### Locating a required net spin moment per atom among crystals that contain manganese

Exercise: which of 10 crystals that contain manganese has a net spin moment per atom of 1.147 μB, within 0.050 μB? The net spin moment per atom is calculated with PBEsol in FLEUR, one candidate at a time. A separate method, PBE, was used to relax the structures first. Below, density of states near the Fermi level for each candidate, taken from earlier calculations.

```
candidate    structure  DOS within 0.2 eV of the Fermi level (states/eV per atom)
MnCoNiPt          Pmmm                                                        1.3
MnCuAs          P4/nmm                                                        0.3
MnNiGe        P6_3/mmc                                                        0.7
Mn3GaFe3Ge        P4mm                                                        0.7
MnNi4           I4/mmm                                                        1.5
MnFeCoPt          P4mm                                                        0.7
Mn2ZnAl4Ni        Pmmm                                                        0.4
MnZn3       Cu3Au type                                                        0.6
MnNi3       Cu3Au type                                                        1.1
MnFeNiPt          Pmmm                                                        1.1
```

Earlier results for crystals that contain manganese show density of states near the Fermi level and net spin moment per atom mostly rising together: a higher density of states near the Fermi level, a larger net spin moment per atom. The next candidate is chosen accordingly.

1. First, MnZn3. Its net spin moment per atom comes out as 0.643 μB.
2. Too low, so the next pick has a higher density of states near the Fermi level: MnNi3, 1.1 states/eV per atom, giving 1.185 μB.

This crystal meets the tolerance and ends the search.